## CsCdF3 (cubic perovskite): density against biaxial strain in the (001) plane

We look for the biaxial strain in the (001) plane that brings the density of CsCdF3 (cubic perovskite) to 5.793 g/cm³. A deviation of 0.009 g/cm³ is allowed. The method is PBEsol, in VASP. We can run the calculation at -2.4, -1.6, -0.8 and 0 % only.

At 0 %, the first run gives 5.617 g/cm³.

So far the value is too low. Since stretching a crystal usually lowers its density, we move to -1.6 %. The result is 5.736 g/cm³.

The last two runs give a straight line. It reaches the target at about -2.37 %. We run at -2.4 %, the nearest setting, and get 5.795 g/cm³.

This is within the tolerance of the target value. We stop here after three runs.